Using PBEsol in Quantum ESPRESSO, we searched for the pressure that brings the mean nearest-neighbour distance of La2HfMnO6 (P4/mmm) to 2.087 Å, with a tolerance of 0.001 Å. The calculations could only be carried out at 0, 1.5, 3 and 6 GPa, so the answer has to be read from these settings.

Our starting point was 0 GPa, where the calculation gave 2.099 Å. The value obtained so far was too high, and since pressure usually brings the atoms closer together, the search moved to 3 GPa, which gave 2.088 Å. Since this is within the tolerance, the search was complete.